Aim: a crystal among 10 crystals that contain niobium with a longitudinal speed of sound of 6.017 km/s, within 0.070 km/s. Method: rev-vdW-DF2 in CP2K, one candidate at a time.

From earlier calculations I already have the volume per atom for every candidate:

| candidate | structure | volume per atom (Å³) |
|---|---|---|
| NbB2 | P6/mmm | 9.24 |
| HfNbC2 | P4/mmm | 11.80 |
| HfNbCN | P4/mmm | 11.50 |
| NbP | I4_1md | 15.98 |
| NbN | I4_1md | 11.00 |
| NbN | rock salt | 10.83 |
| NbN | NiAs type | 10.97 |
| TiNbN2 | P4/mmm | 10.23 |
| NbAs | I4_1md | 17.90 |
| NbN | WC type | 10.97 |

In earlier results for crystals that contain niobium, the ones with a larger volume per atom have mostly shown a lower longitudinal speed of sound. This guides which candidate I try next.

I begin with NbN (I4_1md) and obtain a longitudinal speed of sound of 8.829 km/s.

The value is above the target. I move to NbAs, whose volume per atom is larger (17.90 Å³), and obtain 5.971 km/s.

That matches the target of 6.017 km/s within the tolerance, and I stop after two runs.